Finding the biaxial strain in the (0001) plane at which SiGe2Sn (R-3m) reaches a given mean nearest-neighbour distance

The question is at which biaxial strain in the (0001) plane the mean nearest-neighbour distance of SiGe2Sn (R-3m) reaches 2.5223 Å, within 0.0005 Å. I answered it with PBE calculations in Quantum ESPRESSO. Settings other than 0, +0.75, +1.5 and +2.25 % cannot be run.

I started at +2.25 %, which gives 2.5327 Å. The value so far is too high. Since stretching a crystal usually moves its atoms apart, the next run was +1.5 %, which gave 2.5292 Å.

The linear estimate from the last two runs is about +0.02 %. The closest setting available is 0 %, giving 2.5221 Å. This meets the target of 2.5223 Å within the tolerance, and the search stops after three runs.